## Screening crystals of four elements for a specified minimum direct gap

Among 12 crystals of four elements, we seek a minimum direct gap of 5.4 eV, within 0.1 eV. Each trial is one r2SCAN0 calculation in VASP 6.6.1. A separate method, LDA, was used to relax the structures first. Known beforehand is the mean atomic mass of every candidate:

```
candidate	mean atomic mass (u)
Li2TaVO6 (C2/m)	34.18
Sr2ZrTiO6 (Fm-3m)	41.03
La2ScAlO6 (P4/mmm)	44.58
ZrTiPb2O6 (I4mm)	64.95
Mg2ZrGeO6 (R3)	30.85
LiLa4AgO8 (Cmmm)	57.03
HfTiPb2O6 (P4mm)	73.68
HfTiPb2O6 (Pmm2)	73.68
LiLa4AuO8 (Cmmm)	63.40
TiSnPb2O6 (P4mm)	67.70
Mg2GeSnO6 (R3)	33.59
Mg2HfGeO6 (R3)	39.57
```

Guide: in earlier results for crystals of four elements, the minimum direct gap is mostly smaller where the mean atomic mass is higher.

First, HfTiPb2O6 (Pmm2). Its minimum direct gap comes out as 4.6 eV. Too low, so the next pick has a lower mean atomic mass: LiLa4AuO8, 63.40 u, giving 3.9 eV. Against the rule of thumb, LiLa4AuO8 lands further from the target. Clearly mean atomic mass alone does not decide, and we continue. To bring the value up, we choose a lower mean atomic mass. La2ScAlO6 has 44.58 u and gives 5.5 eV. The search ends here: this crystal is the one sought, after three runs.